Target: a band gap of 0.408 eV ± 0.100 eV, sought among 15 crystals of space group I-42m. Each candidate is a separate PBEsol calculation in Quantum ESPRESSO.

Each candidate's mean atomic mass, known in advance, is as follows.

```
candidate	mean atomic mass (u)
ZrAl2PbO6	45
Li2ZnSnS4	41
Pt4Te3S	149
RbScRu2O6	43
W3P	146
Mo3P	80
TiCu4S4	48
Na3VO4	23
AlIn3P4	62
Zr3HfSe8	90
Hg4Te3S	152
LiLaTi2O6	34
LaScAl2O6	33
MgGePb2N4	71
GaAl3N4	26
```

The choice was guided by earlier results for crystals of space group I-42m: where the mean atomic mass is higher, the band gap is mostly smaller.

First candidate: LiLaTi2O6, 2.139 eV.

With the result too high, the next choice is Zr3HfSe8, which has a higher mean atomic mass (90 u). The calculation gives 0.467 eV.

As this is close enough to the target of 0.408 eV, no further crystals were examined.